**Search over biaxial strain in the (001) plane for a target strain normal to the plane in Al2InN3 (Cmc2_1)**

Objective: a strain normal to the plane of −1.2 % ± 0.1 % for Al2InN3 (Cmc2_1), reached by adjusting the biaxial strain in the (001) plane. Method: PBE, run in CP2K 2026.2. The search is confined to -2, -1, +1 and +2 %, since runs are possible at these settings only.

The first run, at −1 %, gives 0.6 %. Status: the value is too high. It is known that a crystal that is stretched in a plane usually gets thinner across it. Setting +1 % lies on the side this indicates, and its result is −0.6 %. The last two runs, joined by a straight line, point to roughly +2.0 %. Run at +2 %: −1.2 %. The search ends here, since the result is close enough to the target. Total: three runs.